**Crystals of space group Cmmm screened for a target Debye temperature**

Task: among 11 crystals of space group Cmmm, find one with a Debye temperature of 266 K ± 10 K. Candidates are calculated one by one with PET-OMat-S in UPET 0.3.1. The table below lists the mean nearest-neighbour distance for each candidate, as obtained in earlier calculations.

| candidate | mean nearest-neighbour distance (Å) |
|---|---|
| YNiPt4 | 2.6526 |
| NiCu2Pt | 2.6001 |
| TiW2MoSi8 | 2.6237 |
| LaCuPt4 | 2.7182 |
| Al2In2SbAs2P | 2.7242 |
| Ti3NiSi8 | 2.5124 |
| ZrHfV2N4 | 2.1852 |
| Al3Rh5 | 2.5807 |
| TaNbO4 | 2.0356 |
| HfTi2N | 2.1189 |
| Cd3SnS4 | 2.7630 |

In earlier results for crystals of space group Cmmm, the Debye temperature is mostly lower where the mean nearest-neighbour distance is larger. This was taken as a guide for the search among crystals of space group Cmmm.

HfTi2N is calculated first: 425 K. Above target, hence a candidate with a larger mean nearest-neighbour distance: Ti3NiSi8 (mean nearest-neighbour distance 2.5124 Å) gives 606 K. The result for Ti3NiSi8 moved away from the target, against the rule of thumb. The mean nearest-neighbour distance is therefore not all that counts. The search is continued. Since the result is too high, Cd3SnS4 follows, its mean nearest-neighbour distance being larger at 2.7630 Å. It gives 270 K. This result meets the target of 266 K, so the crystal sought has been found, after three runs.